One by one, 8 crystals that contain antimony can be calculated with LDA in ABINIT. The question is which of them has an effective hole mass of 1.22 mₑ, within 0.01 mₑ.

Earlier calculations supply one number per candidate, the minimum direct gap:

```
candidate,minimum direct gap (eV)
Al2SbAs (P-4m2),0.6
ZrCoSb (half-Heusler),1.8
Al2InSbP2 (I-4m2),0.9
Al4SbAs3 (I-42m),1.0
Al3SbAs2 (I-4m2),1.2
LiBeSb (P4/nmm),0.9
B3Sb2As (P3m1),1.2
InAlSb2 (P3m1),0.5
```

The search is guided by earlier results for crystals that contain antimony, in which a larger minimum direct gap usually came with a larger effective hole mass. Calculated first, Al4SbAs3 yields an effective hole mass of 0.21 mₑ. The value falls short, which calls for a larger minimum direct gap. Next comes ZrCoSb, with 1.8 eV, and it yields 1.21 mₑ. That is close enough to the target to end the search, after two runs, with this crystal.